Finding a crystal with a required band gap among crystals of three elements

The task is to find, among 12 crystals of three elements, a crystal whose band gap is 2.904 eV, allowing a deviation of 0.100 eV. We calculate the candidates one after another with PBEsol+D3 in SIESTA 5.4.2.

The following table gives the formation energy for every candidate. These values were obtained in earlier calculations.

\begin{tabular}{lr}
\hline
candidate & formation energy (eV/atom) \\
\hline
Ca4H3F5 (P-43m) & -2.870 \\
GaIn2P3 (I-4m2) & -0.237 \\
Zn4TeS3 (P3m1) & -0.709 \\
In3AsP2 (Imm2) & -0.202 \\
In2HgTe4 (I-4) & -0.274 \\
In2HgSe4 (I-4) & -0.501 \\
CuSbN2 (I-42d) & 0.392 \\
MgCdCl4 (P2/m) & -1.651 \\
InSbSe3 (R3m) & -0.434 \\
Mg5ZnO6 (Cmmm) & -2.806 \\
MgZn7O8 (R3m) & -1.775 \\
Ga4As3P (P-43m) & -0.341 \\
\hline
\end{tabular}

Among crystals of three elements, a higher formation energy has mostly gone together with a smaller band gap in earlier results. This helps us decide which candidate to try next.

A first calculation is made for InSbSe3. The result is 0.344 eV.

The result lies below the target. We therefore turn to MgZn7O8, which has a lower formation energy of -1.775 eV/atom, and obtain 0.958 eV.

This is too low, so we next choose a crystal with a lower formation energy: Ca4H3F5, whose formation energy is -2.870 eV/atom. It gives 4.753 eV.

The result exceeds the target. Following the rule of thumb, we move to a higher formation energy and calculate Mg5ZnO6, whose formation energy is -2.806 eV/atom. The result is 2.920 eV.

With this result we have found the crystal we were looking for, and no further candidates need to be examined.